The goal is a strain normal to the plane of 0.4 % for ZrRuP (P-62m), within 0.1 %, by adjusting the biaxial strain in the (11-20) plane. The runs below were done with PET-OMAD-S in UPET. The set of settings is fixed at -1, -0.5, +0.5 and +1 %, and runs outside that set are not possible.

At +1 % the result is -0.8 %. Here it helps to recall that a crystal that is stretched in a plane usually gets thinner across it. The value is currently too low, so the next run uses -0.5 % and gives 0.4 %. This result is close enough to 0.4 %, and the search ends after two runs.